At which strain along [001] under uniaxial stress does the volume per atom of LuF3 (ReO3 type) come to 19.93 Å³, within 0.03 Å³? Calculations with r2SCAN+D4, run in VASP, are used to answer this. The available settings are limited to -1.2, 0, +1.2 and +2.4 %.

The search begins at 0 %, which gives 19.51 Å³. So far the result is too low. It is known that stretching a crystal usually gives it more volume. The next setting was therefore +1.2 %, which gave 19.73 Å³.

The last two runs, joined by a straight line, point to about +2.3 %. At +2.4 %, the nearest available, 19.94 Å³ is obtained. This result lies within the tolerance, so no further runs are needed. Total: three runs.